The question is at which biaxial strain in the (10-10) plane the volume per atom of CoAuAs2 (P-3m1) equals 17.50 Å³, to within 0.03 Å³. It is answered by PBE calculations carried out in VASP. Runs are available only at the following settings: -1.5, 0, +1.5 and +3 %.

At 0 %, the calculated value is 17.05 Å³. The current result is too low. It is known that stretching a crystal usually gives it more volume. Accordingly, +1.5 % is chosen next. Result: 17.25 Å³. A straight line through the two most recent results crosses the target at approximately +3.4 %. Calculated at +3 %: 17.48 Å³. This meets the target within the tolerance, which concludes the search.